Tuning the mean nearest-neighbour distance of Ni2Pd3PtSi3 (Amm2) by thickness of a film with (010) faces

The target is a mean nearest-neighbour distance of 2.341 Å for Ni2Pd3PtSi3 (Amm2), within 0.001 Å. We calculate with PET-OMat-S in UPET 0.3.1 to locate the thickness of a film with (010) faces that gives it. Runs are available at 5.3, 10.6, 15.9 and 21.1 Å and at no other setting.

The search begins at 15.9 Å, which gives 2.363 Å. This is too high, and one run does not show which way to go, so we try 21.1 Å next. It gives 2.367 Å. Since the result moves away from the target, we turn to the other side and run at 5.3 Å, which gives 2.341 Å. The value is close enough to the target, so the search concludes after three runs.